### Looking through crystals that contain zirconium for the right formation energy

Which of these 11 crystals that contain zirconium has a formation energy of -2.3428 eV/atom, within 0.1000 eV/atom? I calculated the formation energy one candidate at a time with PBE in CP2K. We already have the volume per atom for all candidates from earlier calculations:

```
candidate      structure  volume per atom (Å³)
SrZrSnPbO6           I-4                  14.3
ZrPtPb3O7           I4mm                  15.2
ZrTa2HgO8             Cm                  13.6
Li2ZrAlBO6           R3m                  13.1
Sr2ZrAs4C           C2/m                  21.8
Zr3HfO8             R-3m                  11.0
ZrCdN2              R-3m                  13.3
Zr2Si3Ge            C2/m                  17.3
ZrTiPb2O6          Fm-3m                  13.6
ZrPtGe      half-Heusler                  20.0
ZrHf2TiO8          I-42m                  11.1
```

Among crystals that contain zirconium, a larger volume per atom has mostly gone with a higher formation energy in earlier results, so the search uses that as a guide.

The first run is for ZrHf2TiO8: -3.3955 eV/atom. Too low. Going to a larger volume per atom, I picked SrZrSnPbO6 (14.3 Å³), which gives -2.2964 eV/atom. This result fits, so this crystal is the answer and the search ends.